Which of 12 crystals with the half-Heusler structure that contain silicon has a lattice parameter a of 5.46 Å, within 0.02 Å? The lattice parameter a is calculated with MACE-MPA-0 in MACE 0.3.16, one candidate at a time. The mean atomic mass of each candidate is already known:

\begin{tabular}{lr}
\hline
candidate & mean atomic mass (u) \\
\hline
PtSiGe & 99 \\
LiPtSi & 77 \\
ZrRuSi & 73 \\
TiMoSi & 57 \\
VRuSi & 60 \\
HfWSi & 130 \\
NiPtSi & 94 \\
ZrPtSi & 105 \\
NbPtSi & 105 \\
MnCoSi & 47 \\
TaPtSi & 135 \\
VPtSi & 91 \\
\hline
\end{tabular}

Within crystals with the half-Heusler structure that contain silicon, mean atomic mass and lattice parameter a mostly rise together in earlier results, with a higher mean atomic mass giving a larger lattice parameter a. This guides which candidate comes next.

TaPtSi comes first. Its lattice parameter a is 5.96 Å. Since the value is too high, LiPtSi follows, with its lower mean atomic mass of 77 u. The result is 5.72 Å. The result is too high. Next is MnCoSi, whose mean atomic mass is lower at 47 u, and it gives 5.45 Å. Its result matches the target of 5.46 Å within the tolerance, and the search stops after three runs.